## Tuning the in-plane stress of Mn2AlSb (P2_1) through the biaxial strain in the (100) plane

I wanted to find the biaxial strain in the (100) plane at which Mn2AlSb (P2_1) has an in-plane stress of 2.991 GPa (tolerance 0.300 GPa), so I ran the unnamed code with PBE at several settings. Any run I do has to be at one of -1.6, -0.8, +0.8 and +1.6 %, as no other settings are possible.

The first calculation was at -0.8 %. It came out at -1.725 GPa. The value so far was too low. Since more stretching needs more tensile stress, I knew which side to go to, and the next run at +1.6 % gave 2.886 GPa. This is close enough to 2.991 GPa, and the search ended with that run.